I search for the biaxial strain in the (110) plane that gives CsO2 (I4/mmm) a Fermi velocity of 0.926 ×10⁵ m/s, within 0.005 ×10⁵ m/s. The runs use PBEsol in the unnamed code. I can run the calculations at 0, +1, +2 and +3 % and at no other settings.

My first run is at 0 %. It gives 0.992 ×10⁵ m/s.

The first run was made at an extreme of the available settings, and the value obtained was too high. Only the settings on one side therefore remain, and +2 % is taken next. It gives 0.929 ×10⁵ m/s.

That is within the tolerance, and the search stops here.